I wanted to find the biaxial strain in the (0001) plane at which FeNiPt (P3m1) has a strain normal to the plane of -1.629 % (tolerance 0.200 %), so I ran LAMMPS with EAM at several settings. Of all the settings, only -2, -1, +1 and +2 % are open to me for runs.

At -2 %, the first result was 1.646 %. The last result was too high, and since a crystal that is stretched in a plane usually gets thinner across it, +1 % was the sensible next setting. That run gave -0.846 %.

A linear estimate from the two latest runs gives about +1.9 %. The nearest available setting is +2 %, and there the result was -1.688 %. Close enough to the target, so I stopped here.